The task is to find, among 9 crystals of space group Imma, a crystal whose minimum direct gap is 3.90 eV to within 0.10 eV. Each candidate is calculated separately using VASP with PBE.

For each candidate, the formation energy from earlier calculations is listed below.

```
candidate  formation energy (eV/atom)
SrZrO3                         −3.315
LaAlO3                         −3.318
SrHfO3                         −3.406
HfSnS4                         −0.910
Mg2TiO4                        −2.895
Li2PdP2O7                      −2.008
BaSrCl2F2                      −3.270
SrTiO3                         −3.162
ZnSiH6                          0.186
```

To choose the next candidate, I relied on earlier results for crystals of space group Imma: in these, a higher formation energy mostly comes with a smaller minimum direct gap. I started with SrZrO3. Its minimum direct gap comes out as 3.68 eV. The value is below the target. I therefore chose SrHfO3, with its lower formation energy of −3.406 eV/atom, and got 4.10 eV. Since the result is too high, I moved to LaAlO3, whose formation energy is higher at −3.318 eV/atom. The result is 3.89 eV. This crystal is the one that matches the target of 3.90 eV, so the search is complete.